### Which of the crystals that contain gallium has the transverse speed of sound we need

I went looking among 14 crystals that contain gallium for one with a transverse speed of sound of 3.488 km/s (tolerance 0.080 km/s), running SevenNet with SevenNet-0 on one candidate after another.

The table below lists the mean nearest-neighbour distance of each candidate, which I took from earlier calculations.

| candidate | mean nearest-neighbour distance (Å) |
|---|---|
| Al3GaSbAs2P (Pm) | 2.46 |
| ScAlGaInSe6 (Cm) | 2.54 |
| Ga4P3F3 (Cm) | 2.10 |
| AlGaIn2S6 (P-6m2) | 2.46 |
| Al3GaAs2P2 (Pm) | 2.40 |
| Ga3CoCu (P3m1) | 2.43 |
| GaIn2Sb3 (Cc) | 2.76 |
| Na2GaCoO4 (P-3m1) | 2.12 |
| CsKGaAgF6 (F-43m) | 2.23 |
| Ga2O3 (R-3c) | 1.95 |
| Y2Al2GaInN6 (P1) | 2.00 |
| Zr6Ga2Pt (P-62m) | 2.83 |
| GaIn3P4 (P-43m) | 2.48 |
| AlGa2SbP2 (P3m1) | 2.41 |

Among crystals that contain gallium, a larger mean nearest-neighbour distance has mostly gone with a lower transverse speed of sound in earlier results. I let that steer which candidate to try.

First up was Ga3CoCu, at 1.864 km/s.

That was too low. I tried Ga2O3 next, with a mean nearest-neighbour distance of 1.95 Å, which is smaller, and found 3.513 km/s.

That makes this the crystal I was after, matching 3.488 km/s closely enough.